We look for the biaxial strain in the (001) plane at which CsClO4 (F-43m) has a band gap of 7.949 eV. A result within 0.005 eV of this counts as a match. All runs use PBE0@PBE in GPAW 26.7.0. These calculations did not relax the structures themselves. The structures had already been relaxed with PBE. Before we look for an answer, keep in mind that calculations can only be run at a fixed set of settings, namely 0, +0.8, +1.6 and +2.4 %.

We begin at 0 %. This first run gives 7.980 eV. With +1.6 %, the next run gives 7.908 eV. We chose this setting because the first run, made at one end of the range, gave a value that was too high, which leaves only the settings on one side. If we draw a straight line through the last two results, it meets the target at roughly +0.69 %. We take the closest available setting, +0.8 %, and get 7.946 eV. That result lies within the tolerance, and we can stop here. The search took three runs.